### Finding the biaxial strain in the (001) plane that gives Fe3NiB2 (Cmcm) a chosen strain normal to the plane

The strain normal to the plane of Fe3NiB2 (Cmcm) is to be brought to 1.545 %, within 0.200 %, by choosing the biaxial strain in the (001) plane. PET-OMat-S calculations in UPET are used. Calculations are available only at -2, -1, +1 and +2 %.

A first calculation at +1 % yields -0.841 %. So far the value was too low. The search moved to -2 % because a crystal that is stretched in a plane usually gets thinner across it. This run gave 2.145 %. A linear estimate from the last two runs puts the target near -1.4 %. The closest setting is -1 %, which gives 1.006 %. Between the neighbouring settings -2 % and -1 %, the result crosses the target of 1.545 %. Both results remain outside the tolerance. Of the two, -1 % comes closest, with 1.006 %. By a straight line, the target would be reached at about -1.5 %.